# Pressure and the volume per atom of CaTe (rock salt)

At which pressure does the volume per atom of CaTe (rock salt) reach 30.4 Å³, within 0.1 Å³? Calculations with PBEsol in Quantum ESPRESSO 7.5 answer this question. For this search, the permitted settings are 0, 0.5, 1 and 1.5 GPa and no others.

At 0.5 GPa, the first run gives 30.8 Å³.

Because pressure lowers the volume per atom, a value that is too high calls for a move toward 1 GPa. The run there gives 30.4 Å³. That is close enough to 30.4 Å³, so the search stops after two runs.